## Search among crystals that contain calcium for a target band gap

Among 9 crystals that contain calcium, I searched for one with a band gap within 0.100 eV of 2.444 eV, calculating the candidates one at a time with revTPSS in VASP 6.6.1. Before the calculations, the crystal structures had been relaxed with PBEsol.

For all candidates, the mean atomic mass was known beforehand. It is listed here.

```
candidate   structure  mean atomic mass (u)
SrCaSn           Pnma                    82
Sr2Ca2GeSn     Pmn2_1                    74
CaLiAlHg        F-43m                    69
Ca5CdO6            Cm                    34
BaCa3O4          C2/m                    40
Ca4Te3Se        Pm-3m                    78
CaSn2PbO6      P4/mmm                    58
CaNb2PbO6      P4/mmm                    53
CaPd2As2       I4/mmm                    81
```

I relied on a trend seen in earlier results for crystals that contain calcium: where the mean atomic mass is higher, the band gap mostly falls.

1. My first calculation was for SrCaSn. The result is 0.267 eV.
2. Since the result is too low, the next candidate has a lower mean atomic mass. I chose CaNb2PbO6 (53 u), which gives 0.000 eV.
3. The result for CaNb2PbO6 moved away from the target, against the rule of thumb, so the mean atomic mass is not all that counts. I continue the search. Since the result is too low, the next candidate has a lower mean atomic mass. I chose Ca5CdO6 (34 u), which gives 2.399 eV.

This is the crystal sought, with a value that matches 2.444 eV within the tolerance.